Here is the question. Which of these 10 crystals of space group P2_1/m has an effective hole mass of 0.252 mₑ, within 0.030 mₑ? We calculate the effective hole mass one candidate at a time, with PBE+D3(BJ) in VASP. First, the known values. Earlier calculations give each candidate's band gap, as listed here.

| candidate | band gap (eV) |
|---|---|
| W2TeSe3 | 0.69 |
| Mo2SeS3 | 0.71 |
| Sb4Te3S3 | 0.35 |
| InBiSe3 | 0.38 |
| GaIn3Se4 | 0.39 |
| Mo2TeSe2S | 0.77 |
| ZrHfS4 | 0.72 |
| In2SeS | 0.67 |
| Al2SeS | 1.49 |
| ScSbTe2Se | 0.62 |

For crystals of space group P2_1/m, a larger band gap mostly goes with a larger effective hole mass. That is what earlier results show. So it guides which candidate we pick. We start with Al2SeS. The result is 0.486 mₑ. The result is too high, so the next band gap should be smaller. ZrHfS4 has 0.72 eV. It gives 0.640 mₑ. The rule of thumb fails for ZrHfS4. Its result is further from the target. The band gap is only part of the picture. A smaller band gap should lower the result. Candidate InBiSe3 (0.38 eV) gives 0.342 mₑ. That is too high. So we want a crystal whose band gap is smaller. We take Sb4Te3S3, with a band gap of 0.35 eV. It gives 0.261 mₑ. That is close enough to the target. This crystal is the one, and it took four runs to find.